The question is which of 14 crystals of three elements has an elastic constant C11 of 370.9 GPa, to within 10.0 GPa. The elastic constant C11 is calculated for one candidate at a time with PBE in VASP. The volume per atom of each candidate is known from earlier calculations:

| candidate | volume per atom (Å³) |
|---|---|
| NaYS2 (R-3m) | 22.9 |
| Ag4SO (P-43m) | 22.2 |
| CrPbO3 (cubic perovskite) | 11.7 |
| KNaO (half-Heusler) | 19.0 |
| TiFeTe (half-Heusler) | 16.9 |
| Mg3HgS4 (P3m1) | 24.0 |
| LuGaO3 (R3c) | 11.7 |
| NbAlO4 (I4_1/a) | 9.9 |
| Na2InTl (F-43m) | 27.1 |
| Na3LiI4 (P-43m) | 42.5 |
| CdZnS2 (I-42d) | 22.9 |
| InBN2 (P-4m2) | 10.2 |
| Hf3SnO8 (P-43m) | 11.2 |
| RuPbO3 (cubic perovskite) | 12.7 |

As a guide: in earlier results for crystals of three elements, a larger volume per atom usually came with a lower elastic constant C11.

1. First up is KNaO, which gives 73.8 GPa.
2. Too low. Moving to a smaller volume per atom, we try NbAlO4 (9.9 Å³), which gives 449.1 GPa.
3. As the result is above the target, the next candidate should have a larger volume per atom. TiFeTe, at 16.9 Å³, comes out at 271.3 GPa.
4. Linear estimate from the last two results: a volume per atom of about 13.0 Å³. The closest remaining candidate is RuPbO3, at 12.7 Å³, which gives 247.0 GPa.
5. The result for RuPbO3 moved away from the target, against the rule of thumb, so volume per atom is not all that counts. The search goes on. As the result is below the target, the next candidate should have a smaller volume per atom. Hf3SnO8, at 11.2 Å³, comes out at 298.8 GPa.
6. That is too low, so a crystal with a smaller volume per atom is next: InBN2, whose volume per atom is 10.2 Å³. It gives 373.7 GPa.

This crystal is the one sought, and the search ends.